**Search for a prescribed Young's modulus among crystals of space group R3m**

This search identifies, among 10 crystals of space group R3m, a crystal whose Young's modulus equals 111.44 GPa within 10.00 GPa, calculating one candidate at a time (PET-OMat-S, UPET 0.3.1). Previously calculated mean nearest-neighbour distances of the candidates are given below.

| candidate | mean nearest-neighbour distance (Å) |
|---|---|
| HfVN2 | 2.004 |
| GaBP2 | 2.081 |
| AlGa6As4P3 | 2.426 |
| ZrCrCN | 2.167 |
| Si4GeSn3C8 | 1.948 |
| InCu2BiSb2 | 2.749 |
| Al5AsP4 | 2.392 |
| Al5Sb4P | 2.597 |
| BaNiIr2 | 2.651 |
| In4SbAs2P | 2.670 |

The choice is guided by earlier results for crystals of space group R3m: those with a larger mean nearest-neighbour distance mostly have a lower Young's modulus. ZrCrCN is tried first, with a Young's modulus of 337.34 GPa. The value is too high. InCu2BiSb2, with a larger mean nearest-neighbour distance (2.749 Å), gives 29.96 GPa. A straight line through the last two results puts the target at a mean nearest-neighbour distance of about 2.595 Å. Of the remaining candidates, Al5Sb4P (2.597 Å) comes nearest and gives 74.31 GPa. From a straight line through the last two points, the target lies at a mean nearest-neighbour distance near 2.470 Å. We calculate AlGa6As4P3 (2.426 Å) and obtain 104.08 GPa. This crystal fulfils the requirement, and the search is complete after four runs.